A crystal with the wanted transverse speed of sound among crystals that contain silicon

This report tracks a search among 9 crystals that contain silicon for a transverse speed of sound of 3.58 km/s within 0.09 km/s, using MACE-MPA-0 in MACE 0.3.16, one candidate per run. The mean atomic mass of each candidate is already known:

```
candidate         mean atomic mass (u)
Si9GeSn2 (P31m)                  46.90
TiPt2IrSi4 (Pm)                  92.82
SnSiO4 (C222_1)                  35.13
Sc2Si2O7 (C2/m)                  23.46
CaMgSi2O6 (R-3)                  21.65
Si2SnS3O3 (P1)                   35.45
Mg4HfSiO8 (C2/m)                 30.84
Si3Ge (P3m1)                     39.22
Si4Ge3Pb4C5 (Pm)                 76.19
```

Earlier results for crystals that contain silicon show that those with a higher mean atomic mass mostly have a lower transverse speed of sound. This guides the choice.

Run 1, SnSiO4: 2.47 km/s. Below target. The next candidate, CaMgSi2O6, has a lower mean atomic mass of 21.65 u and gives 4.85 km/s. The last two results, joined by a straight line, point to a mean atomic mass near 28.84 u. Among those left, Mg4HfSiO8 at 30.84 u is closest, and it gives 4.03 km/s. With all three runs done, the search has not reached its target of 3.58 km/s. The mean atomic mass sought should fall between 30.84 u and 35.13 u, as the results and the search rule indicate, but the untried candidates all lie outside that range. The closest value, 4.03 km/s, belongs to Mg4HfSiO8.